Using MACE-MPA-0 calculations in MACE, one crystal at a time, we look among 11 crystals of space group Pm for a transverse speed of sound of 2.3 km/s, within 0.1 km/s.

The mean nearest-neighbour distance of every candidate is already known from earlier calculations, and the values are collected in the following table.

| candidate | mean nearest-neighbour distance (Å) |
|---|---|
| NiAu2PdSi4 | 2.4267 |
| Zr3HfSi2C2 | 2.3240 |
| TaNb2SbO10 | 1.9181 |
| Ta3Nb3C4N2 | 2.1353 |
| NiPd3Pt2Ge3 | 2.4650 |
| Fe3CoNi6Pt2 | 2.5266 |
| Co2Cu3Ag | 2.5303 |
| NiPt5SiGe2 | 2.4310 |
| Nb3WC2N2 | 2.1816 |
| Ni3Au3Sn2 | 2.6438 |
| WPbO5 | 1.9517 |

For crystals of space group Pm, earlier results indicate that mean nearest-neighbour distance and transverse speed of sound mostly run against each other. A larger mean nearest-neighbour distance tends to mean a smaller value of transverse speed of sound, and we let this steer the search.

First we calculate Nb3WC2N2 and obtain a transverse speed of sound of 3.5 km/s. The value lies above the target, so the next candidate should have a larger mean nearest-neighbour distance. We take Co2Cu3Ag, with 2.5303 Å, and obtain 2.3 km/s. The result meets the condition, so this is the crystal sought, found after two runs.